### How to pick, from crystals of space group R-3m, a crystal with a given density

Our question is which of 13 crystals of space group R-3m has a density of 1.023 g/cm³, allowing a tolerance of 0.200 g/cm³. We calculate the density with PBE in VASP 6.6.1, one candidate after another. We already know the mean atomic mass for all candidates, and it is listed below.

```json
[
  {"candidate": "PrInBr4", "mean atomic mass (u)": 95.9},
  {"candidate": "B3As2", "mean atomic mass (u)": 36.5},
  {"candidate": "InTe2Cl", "mean atomic mass (u)": 101.4},
  {"candidate": "Na", "mean atomic mass (u)": 23.0},
  {"candidate": "SbS2", "mean atomic mass (u)": 62.0},
  {"candidate": "ZrSn2S3", "mean atomic mass (u)": 70.8},
  {"candidate": "Ta2Si2O", "mean atomic mass (u)": 86.8},
  {"candidate": "LiZn3F2", "mean atomic mass (u)": 40.2},
  {"candidate": "Ba2Br", "mean atomic mass (u)": 118.2},
  {"candidate": "BaTa3O2", "mean atomic mass (u)": 118.7},
  {"candidate": "LuAg3O3", "mean atomic mass (u)": 78.1},
  {"candidate": "Ga3As", "mean atomic mass (u)": 71.0},
  {"candidate": "Na2Ca2Se3", "mean atomic mass (u)": 51.9}
]
```

For crystals of space group R-3m, earlier results suggest that a higher mean atomic mass usually goes together with a higher density. This gives us a useful hint about which candidate to try next.

For LiZn3F2, the first candidate, the result is 3.610 g/cm³.

Since the result is too high, the next candidate should have a lower mean atomic mass. Na, at 23.0 u, gives 1.005 g/cm³.

This crystal therefore meets the target of 1.023 g/cm³ within the tolerance, and the search stops after two runs.